We sought the strain along [100] under uniaxial stress at which the volume per atom of GeSnSb2Te5 (Cm) reaches 33.69 Å³ to within 0.03 Å³, using PBE calculations in VASP. Runs are available at 0, +0.75, +1.5 and +2.25 % and at no other settings.

At 0 %, the initial run gave a value of 33.34 Å³. The next setting, +1.5 %, was selected on physical grounds: the value so far was too low, and stretching a crystal usually gives it more volume. This run gave 33.67 Å³. With this value inside the tolerance, the search was concluded.